## Density of Rh5B4 (P6_3/mmc) as a function of pressure

The pressure giving Rh5B4 (P6_3/mmc) a density of 9.63 g/cm³ (within 0.03 g/cm³) is sought. Each run uses PET-OMat-S in UPET. Runs are available only at 0, 5, 10, 15 and 20 GPa.

Initial setting 0 GPa, result 9.42 g/cm³. Because pressure raises the density, a value that is too low calls for a step toward 10 GPa. Run at 10 GPa: 9.78 g/cm³. Estimate by straight line: 5.8 GPa. Next run at 5 GPa: 9.61 g/cm³. At 5 GPa: 9.61 g/cm³. Meets 9.63 g/cm³. Search closed after three runs.